# LiGa2Pd (Heusler): setting the minimum optical phonon frequency by adjusting the pressure

To find the pressure at which LiGa2Pd (Heusler) has a minimum optical phonon frequency of 183 cm⁻¹ (within 2 cm⁻¹), I did a series of r2SCAN runs with GPAW 26.7.0. The calculations can only be run at 0, 5, 10 and 15 GPa.

To begin with I did a run at 0 GPa and got 143 cm⁻¹. The first run used a setting at one end of the range, and its result was too low. That leaves only the settings on one side, so I tried 10 GPa next, which gave 178 cm⁻¹. Since the value moved towards the target without reaching it, I carried on in the same direction to 15 GPa, which gave 189 cm⁻¹. None of the available settings gets within the tolerance. The target of 183 cm⁻¹ sits between the results for 10 GPa and 15 GPa, adjacent settings, and the better of them is 10 GPa with 178 cm⁻¹. A linear interpolation suggests the target would be reached at about 12.3 GPa.